The entropy at 298 K of crystals of three elements: picking a crystal that meets a target

Here is a search problem. Which of these 9 crystals of three elements has an entropy at 298 K of 41.56 J/(K·mol of atoms) to within 1.00 J/(K·mol of atoms)? We answer it with VASP at the PBEsol level, one candidate after another. Here is the mean nearest-neighbour distance of each candidate, taken from earlier calculations.

```
candidate	structure	mean nearest-neighbour distance (Å)
Li2MgPb	Heusler	2.913
YPdBi	half-Heusler	2.869
YAlAg2	Heusler	2.917
Ga3AlAs4	P-43m	2.454
SnPbSe2	R-3m	2.997
Al2HgS4	I-4	2.304
ScAlN2	P4/mmm	2.147
Sc2Si2O7	C2/m	1.715
B2SbAs	R3m	2.116
```

Earlier results for crystals of three elements show that those with a larger mean nearest-neighbour distance mostly have a higher entropy at 298 K. We use this to guide the choice.

Starting with YPdBi, we get 40.51 J/(K·mol of atoms).

Since the result is too low, YAlAg2 comes next. Its mean nearest-neighbour distance of 2.917 Å is larger. The calculation gives 41.77 J/(K·mol of atoms).

This crystal fits the target, and the search is done.